### Finding the biaxial strain in the (110) plane at which Nb4N3 (I4/mmm) reaches a chosen in-plane stress

Our question concerns Nb4N3 (I4/mmm): for which biaxial strain in the (110) plane is its in-plane stress equal to -8.7 GPa, within a tolerance of 0.8 GPa? We answer it by calculation, using VASP with PBE. It should be kept in mind that runs are possible at -1.5, -0.75, +0.75 and +1.5 % and at no other settings.

To begin with, we try +1.5 %, and the result is 7.2 GPa.
The current value is too high. From physics we expect the following: more stretching needs more tensile stress. Following this, we continue with +0.75 % and obtain 3.8 GPa.
If we draw a straight line through the last two runs, it meets the target at roughly -2.01 %. We therefore take the nearest available setting, -1.5 %, and obtain -8.2 GPa.
This lies within the tolerance, and we stop the search at this point.